Ni3Mo2P (P6_3/mmc): the biaxial strain in the (10-10) plane is sought at which the volume per atom equals 11.43 Å³ within 0.02 Å³. Runs use PBEsol in SIESTA 5.4.2. The available settings are limited to -2.25, -1.5, -0.75 and 0 %.

Starting at 0 %, the calculation gives 11.72 Å³. Stretching a crystal usually gives it more volume. With the value too high, the next run uses −0.75 % and gives 11.62 Å³. By a linear estimate the target lies at about −2.17 %. The next run is at the nearest available setting, −2.25 %: 11.42 Å³. The run at −2.25 % meets the target of 11.43 Å³ with 11.42 Å³, after three runs.